Calculations with vdW-DF-cx in SIESTA 5.4.2 seek the biaxial strain in the (001) plane at which the Fermi velocity of RhIr (P4/mmm) equals 6.266 ×10⁵ m/s, within 0.003 ×10⁵ m/s. Runs can be made at -2.25, -1.5, -0.75 and 0 % only.

The search starts at 0 %. This gives 6.104 ×10⁵ m/s. A result that is too low at an extreme setting leaves settings on one side only. The search therefore continued with −1.5 %. This run gave 6.256 ×10⁵ m/s. The direction was right, but the step was too short. A run at −2.25 % follows. The result is 6.272 ×10⁵ m/s. The results for −2.25 % and −1.5 % lie on either side of the target of 6.266 ×10⁵ m/s. These two settings are neighbours, so no setting between them is available. Neither result is within the tolerance. The nearer one is −2.25 %, at 6.272 ×10⁵ m/s. A straight line between them gives about −1.97 %.